The aim is to determine at which biaxial strain in the (100) plane the mean nearest-neighbour distance of LiSc2Ga2 (P4/mbm) reaches 2.693 Å, within 0.002 Å. This is addressed with calculations at the PBE level in VASP. Calculations are available only at -2.4, -1.2, 0, +1.2 and +2.4 %.

A first calculation at 0 % yields 2.725 Å.
Because stretching a crystal usually moves its atoms apart, a value that is too high points to -1.2 % as the next setting. This run gives 2.710 Å.
A straight line through the two most recent results suggests the target near -2.6 %. The closest available setting is at -2.4 %, and there the value is 2.693 Å.
This satisfies the tolerance. The search therefore ends, having required three runs in total.